The question addressed here is at which strain along [1-100] under uniaxial stress the uniaxial stress of Si (P6_3/mmc) reaches 0.70 GPa, within 0.20 GPa, and it is answered by PW91 calculations in GPAW. Calculations are available only at -1, -0.5, +0.5 and +1 %, so the answer can be given only in terms of these settings.

A first calculation at -1 % gives a value of -1.67 GPa.

The value obtained so far is too low, and since more stretching needs more tensile stress, the next run was placed at -0.5 %, which gave -0.83 GPa.

From a straight line through the last two results, the target should be reached at about +0.41 %, and the run at the nearest available setting, +0.5 %, yields 0.82 GPa.

This lies within the tolerance of the target, and the search therefore ends here.

The runs described above are collected in the table below, in the order in which they were carried out.

| strain (%) | uniaxial stress (GPa) |
|---|---|
| -1 | -1.67 |
| -0.5 | -0.83 |
| 0.5 | 0.82 |